Among 10 crystals of four elements, we seek one whose band gap is 1.24 eV, to within 0.09 eV. Each candidate is calculated in turn with HSE06, using VASP 6.6.1. Before these calculations, the structures were relaxed with a different method, PBEsol. We have at our disposal the mean atomic mass of each candidate, listed in the table below.

| candidate | structure | mean atomic mass (u) |
|---|---|---|
| La2CrFeO6 | R-3 | 48.2 |
| CuAgSi4Sb6 | Cm | 84.5 |
| Mg2HgTe2Se | I-4m2 | 97.2 |
| ScAlGaN3 | I4mm | 30.6 |
| AlInSbN | P3m1 | 69.4 |
| Ga3BSb2N2 | Pm | 61.4 |
| Ge4SnTe3Se2 | Cm | 95.0 |
| KAl2TlH8 | Cmmm | 25.5 |
| Ba2CoWO6 | Fm-3m | 61.3 |
| AlB2Sb2As | P3m1 | 61.2 |

For crystals of four elements, earlier results indicate that the band gap is mostly smaller where the mean atomic mass is higher. The choice of candidate is guided accordingly.

Starting with KAl2TlH8, we obtain 2.14 eV.

Too high a value calls for a higher mean atomic mass. The next candidate is La2CrFeO6, at 48.2 u, and it yields 2.64 eV.

The result for La2CrFeO6 has moved away from the target, contrary to the rule of thumb. Evidently the mean atomic mass is not all that determines the outcome. The search continues. As the result is too high, we proceed to CuAgSi4Sb6, whose mean atomic mass of 84.5 u is higher. The calculation gives 0.00 eV.

Assuming a straight-line relation between the last two results, we arrive at a mean atomic mass of about 67.5 u. Taking AlInSbN, at 69.4 u the nearest remaining, we find 0.00 eV.

The result falls short of the target. We therefore turn to AlB2Sb2As, whose mean atomic mass is lower at 61.2 u, and obtain 1.24 eV.

This meets the requirement, and the search is complete after five runs.